Our question: among 11 crystals of space group I4mm, which one has a maximum zone-centre phonon frequency without LO shift of 373.3 cm⁻¹, to within 20.0 cm⁻¹? Each candidate is calculated separately with PBEsol in VASP 6.6.1.

Earlier calculations give the mean nearest-neighbour distance for every candidate, as shown in the following table.

```
candidate    mean nearest-neighbour distance (Å)
BaNi2SbAs                                 2.5933
YSc3InN5                                  2.2361
Sc3AlGaN5                                 2.1286
HfTiPb2O6                                 2.0593
CoNiPd                                    2.4741
CoNiCu                                    2.4253
LiLaSi3                                   2.6044
ZrTiGe2O6                                 1.9490
Cs2Tl2BrCl5                               2.8727
HfTaNbC3                                  2.2267
Y2Sc2InN5                                 2.2681
```

For crystals of space group I4mm, earlier results suggest that a larger mean nearest-neighbour distance usually goes with a lower maximum zone-centre phonon frequency without LO shift. This helps us decide which candidate to try. Starting with BaNi2SbAs, we get a maximum zone-centre phonon frequency without LO shift of 236.8 cm⁻¹. The result is below the target. Following the rule of thumb, we move to a smaller mean nearest-neighbour distance and choose CoNiCu (2.4253 Å), which gives 278.6 cm⁻¹. If the mean nearest-neighbour distance and the result were linked by a straight line, the target would sit at about 2.0447 Å. We choose HfTiPb2O6, whose mean nearest-neighbour distance of 2.0593 Å is closest, and get 812.5 cm⁻¹. From a linear estimate through the last two points, the target lay near a mean nearest-neighbour distance of 2.3604 Å. The nearest candidate left was Y2Sc2InN5, with 2.2681 Å. Its result was 627.7 cm⁻¹. The search is now finished, and it has not found the crystal we were after. From the rule behind the search and the values computed so far, the mean nearest-neighbour distance should fall between 2.2681 Å and 2.4253 Å. Checking the remaining candidates shows that none of them is in this range. The nearest result came from CoNiCu, at 278.6 cm⁻¹.